Runs with MACE-MPA-0 in MACE 0.3.16 determine at which biaxial strain in the (001) plane the density of Mn2AsP (Pmn2_1) comes to 7.09 g/cm³, within 0.03 g/cm³. Runs are possible only at the following settings: -3, -1.5, 0, +1.5 and +3 %.

First run at 0 %: 6.93 g/cm³. The current value is too low. It is known that stretching a crystal usually lowers its density. The next setting is therefore -3 %, giving 7.23 g/cm³. The last two runs, joined by a straight line, put the target at about -1.6 %. The run at -1.5 %, nearest available, gives 7.08 g/cm³. Result at -1.5 %: 7.08 g/cm³. This meets the target of 7.09 g/cm³.